Adjusting biaxial strain in the (0001) plane to reach a chosen volume per atom in NbWTeS3 (P3m1)

For NbWTeS3 (P3m1), I searched for the biaxial strain in the (0001) plane that brings the volume per atom to 18.60 Å³ ± 0.04 Å³. All runs used PBE+D3(BJ) in GPAW. In this setup, runs are possible only at -3, -2, -1 and 0 %.

I started at 0 % and obtained 19.16 Å³.

The last value was too high. Because stretching a crystal usually gives it more volume, I chose −2 % for the next run, and it gave 18.62 Å³.

The result lies within the tolerance of the target, so no further runs are needed.